Which share of Ta replaced by Te gives LiTaO3 (R3c) the lattice parameter a we want

We want the share of Ta replaced by Te at which LiTaO3 (R3c) has a lattice parameter a of 5.1509 Å, give or take 0.0007 Å. I used r2SCAN in the unnamed code to find it. The runs are limited to 0, 7.14, 12.5 and 25 %.

At 12.5 %, the first result is 5.1438 Å. The result falls short of the target. One run can't tell me which way to move, so I tried 0 % as well. It came out at 5.1366 Å. A linear estimate through the last two runs points to about 24.8 %. 25 % is the nearest setting available, and it gives 5.1508 Å. That result meets the target within the tolerance. No further runs are needed.